For Al4CuPt (Cmmm), we seek the pressure at which the density comes to 6.22 g/cm³ within 0.03 g/cm³, using r2SCAN calculations in VASP. Calculations are available only at 0, 3, 6, 9 and 12 GPa, so the answer must be chosen from these settings.

At 9 GPa, the starting point, the result is 6.48 g/cm³.

Because pressure raises the density, a value that is too high calls for a move to 3 GPa. That setting gives 6.21 g/cm³. This agrees with the target of 6.22 g/cm³ within the tolerance, so the search ends after two runs.